**Adjusting pressure to bring GaInN2 (P3m1) to a target volume per atom**

Question: at which pressure does the volume per atom of GaInN2 (P3m1) reach 13.19 Å³, within 0.03 Å³? I answer it with PBE calculations in VASP. My calculations are restricted to 0, 2, 4, 6 and 8 GPa, so the answer has to come from those runs.

I start at 0 GPa, which gives 13.91 Å³. The last result is too high, and pressure lowers the volume per atom. I therefore chose 4 GPa as the next setting. Result: 13.53 Å³. The linear estimate from the last two runs is about 7.6 GPa. Nearest setting available: 8 GPa. Result: 13.21 Å³. That is inside the tolerance, and I need no further runs.